Our target is a band gap of 5.38 eV, within 0.20 eV, among 10 crystals that contain scandium. Candidates are calculated one at a time with r2SCAN+rVV10 in VASP 6.6.1. The geometries used throughout were relaxed beforehand with PBEsol, a different method from the one used for the properties.

The table below gives the mean atomic mass of each candidate, which is known beforehand.

```
candidate     structure  mean atomic mass (u)
Y2ScAlN4            R3m                    38
Y2ScInN4            R3m                    49
Sc3InO6              Cm                    35
Sc3PO7              R3m                    25
Y2ScGaN4            R3m                    44
Sc2GeTe2Se2       I-4m2                    82
Sc2Al3In3O12         R3                    35
NaScTi2O6        P4/mmm                    26
YScAlN3            P3m1                    34
YScN2              P3m1                    40
```

In earlier results for crystals that contain scandium, candidates with a higher mean atomic mass mostly had a smaller band gap, so we let the mean atomic mass steer the search.

The first candidate is Sc3InO6, with a band gap of 4.17 eV.

The result falls short of the target, which points to a lower mean atomic mass. We therefore take Sc3PO7 (25 u) and obtain 5.32 eV.

This meets the target of 5.38 eV within the tolerance, so the search ends with this crystal.